### A search for a given maximum gap near the Fermi level among sulfur-doped crystals that contain chlorine

Task: among 8 sulfur-doped crystals that contain chlorine, find one with a maximum gap near the Fermi level of 0.972 eV, within 0.080 eV. Each candidate is calculated separately with PBE in the unnamed plane-wave code.

For each candidate, the distance to the site's neighbours was obtained in earlier calculations. The values are collected here.

```
candidate     crystal structure                                                               defect  mean distance to neighbours (Å)
LaClO                    P4/nmm                                            S-doped, cell of 48 atoms                             3.49
BaSrCa2N2Cl2                R3m                                            S-doped, cell of 32 atoms                             2.95
KCl                   rock salt                                            S-doped, cell of 32 atoms                             3.24
Cs2BrCl                    R-3m                                            S-doped, cell of 28 atoms                             3.63
Cs2PtCl6                  Fm-3m                                            S-doped, cell of 36 atoms                             2.28
ScCl3                         –                                     S-doped, sheet, cell of 32 atoms                             2.56
NaLiBrCl                    R3m  S-doped, −1.5% biaxial strain in the (0001) plane, cell of 28 atoms                             2.73
Pb2BrClF2                  P4mm                                            S-doped, cell of 24 atoms                             3.14
```

To pick the next candidate, we use a trend seen in earlier results for sulfur-doped crystals that contain chlorine: a larger distance to the site's neighbours mostly comes with a larger maximum gap near the Fermi level.

As a first candidate, S-doped LaClO gives 3.060 eV. With the value above the target, S-doped NaLiBrCl is chosen for its smaller distance to the site's neighbours of 2.73 Å. It yields 3.869 eV. Against the rule of thumb, S-doped NaLiBrCl takes the result further from the target. Clearly distance to the site's neighbours is not the only factor, and the search continues. Since the result is too high, we pick a crystal with a smaller distance to the site's neighbours, namely S-doped Cs2PtCl6 (2.28 Å), and get 0.927 eV. Here the search ends, since this is the crystal we wanted.